## Finding the pressure that gives ScCu2 (I4/mmm) the minimum optical phonon frequency I want

The aim is to locate the pressure for which the minimum optical phonon frequency of ScCu2 (I4/mmm) comes to 201 cm⁻¹ within 2 cm⁻¹, using PBEsol in VASP. Runs are only possible at 0, 5, 10 and 15 GPa, so the answer has to come from one of those settings.

The first run, at 0 GPa, gives 164 cm⁻¹.

The first run used the setting at the very end of the range, and its result was too low, so the search continued with the settings on the only side left, beginning with 5 GPa. It gave 179 cm⁻¹.

From a straight line through the last two runs, the target should be met at around 12.3 GPa. The closest setting is 10 GPa, and it gives 192 cm⁻¹.

A straight line through the last two runs reaches the target at about 13.5 GPa. The nearest available setting is 15 GPa, which gives 202 cm⁻¹.

That falls within the tolerance, so no further runs are needed.

The table below lists every run from the steps above, in the order they were carried out.

```
pressure (GPa)  min. optical phonon at Γ (cm⁻¹)
0                                           164
5                                           179
10                                          192
15                                          202
```